### Finding the biaxial strain in the (0001) plane that gives GeSiC2 (R3m) the wanted mean nearest-neighbour distance

The task is to find the biaxial strain in the (0001) plane at which the mean nearest-neighbour distance of GeSiC2 (R3m) reaches 1.801 Å, within 0.001 Å. We answer this with GFN1-xTB calculations in tblite 0.8.0. Calculations are limited to this set: 0, +1, +2 and +3 %.

Our starting point is 0 %, with a result of 1.794 Å. The result so far is too low. Since stretching a crystal usually moves its atoms apart, the next run uses +2 %, which gives 1.808 Å. Fitting a straight line to the last two points gives about +1.0 %. The closest setting we can use is +1 %, with a result of 1.801 Å. This is within the tolerance of the target, so the search stops here.